The task is to identify, from 12 crystals that contain antimony, a crystal whose basal-plane Drude plasma energy equals 4.568 eV within 0.100 eV. I proceed candidate by candidate, calculating the basal-plane Drude plasma energy with PBEsol in the unnamed code.

Earlier calculations provide the Fermi velocity of every candidate, and I collect them here.

| candidate | structure | mean Fermi velocity (×10⁵ m/s) |
|---|---|---|
| MoSb | WC type | 5.295 |
| InCu2Sb | P-6m2 | 10.045 |
| InAu2Sb | P-6m2 | 9.601 |
| Ag2AuSb | P-3m1 | 9.912 |
| InAgAuSb | P3m1 | 9.654 |
| Al2SbP | R-3m | 8.783 |
| GaAuPdSb | P3m1 | 8.461 |
| In2SbP | R-3m | 8.102 |
| InPd2Sb | P-6m2 | 7.319 |
| Mo2SbP | P-6m2 | 4.721 |
| InAg2Sb | P-6m2 | 9.369 |
| Mo2SbAs | P-6m2 | 4.723 |

For crystals that contain antimony, previous results indicate that the basal-plane Drude plasma energy is mostly higher when the Fermi velocity is higher. This tells me which candidate to take next.

A first calculation, for InPd2Sb, gives 7.302 eV. The result is above the target. Moving to a lower Fermi velocity, I took Mo2SbP, at 4.721 ×10⁵ m/s, which gives 4.558 eV. With this, I have found the crystal sought. The search took two runs.